### Band gap across crystals of space group I4mm that contain oxygen: search for a target value

Goal: a band gap of 2.9 eV (tolerance 0.1 eV) among 15 crystals of space group I4mm that contain oxygen. Method: PBE in SIESTA 5.4.2, one candidate per run. Earlier calculations provide the formation energy for all candidates. I list them here.

```
candidate	formation energy (eV/atom)
HfTi2N2O	-2.08
KNa2AgO2	-1.06
LuMgScO4	-2.98
TaVO5	-2.43
SrYGaO4	-2.83
KLaIrO4	-1.87
LaMgAlO4	-2.48
LaScPbO4	-2.79
SrCaRuO4	-2.21
NaLaIrO4	-1.86
SrScGaO4	-2.66
BaZrCuO4	-2.34
LuMgAlO4	-2.43
BaSrRuO4	-2.17
LaYMgO4	-3.18
```

Earlier results for crystals of space group I4mm that contain oxygen show that those with a higher formation energy mostly have a smaller band gap. I use this to guide the choice.

1. Starting candidate: HfTi2N2O, result 0.0 eV.
2. To bring the value up, I picked LaYMgO4, with a lower formation energy (-3.18 eV/atom), and got 2.9 eV.

This is the crystal the search was meant to find, and no further candidates need checking.